Change in volume per atom of Ba2ZrTiO6 (Fm-3m) as a function of pressure

The change in volume per atom of Ba2ZrTiO6 (Fm-3m) was to be brought to -2.97 %, within 0.20 %, by choice of the pressure. The runs used PBE in VASP. Runs were possible only at the following settings: 2.5, 5, 7.5 and 10 GPa.

The run at 10 GPa came first and gave -5.48 %. With the first run already at the end of the available settings and its result too low, only one side was left to search. The run at 5 GPa followed and gave -2.95 %. With this the target was reached within the tolerance. The search took two runs in total. By interpolation, -2.97 % itself corresponded to about 5.04 GPa.